# Matching a target lattice parameter a within crystals with the rock-salt structure

We screen 12 crystals with the rock-salt structure for a lattice parameter a of 7.122 Å, allowing 0.070 Å, with sequential PBE calculations in VASP 6.6.1. We list the known mean atomic mass of the candidates below.

| candidate | mean atomic mass (u) |
|---|---|
| KPt | 117.1 |
| BaTe | 132.5 |
| WSi | 106.0 |
| NbTe | 110.3 |
| WTe | 155.7 |
| AgAs | 91.4 |
| NaCu | 43.3 |
| TmH | 85.0 |
| MnSi | 41.5 |
| CdI | 119.7 |
| CdS | 72.2 |
| PtB | 102.9 |

The choice follows a trend from earlier results: among crystals with the rock-salt structure, a higher mean atomic mass mostly comes with a larger lattice parameter a. We start with MnSi and obtain a lattice parameter a of 4.845 Å. The result lies below the target, which points to BaTe with its higher mean atomic mass of 132.5 u. It yields 7.089 Å. With this result inside the tolerance, the search identifies this crystal and concludes after two runs.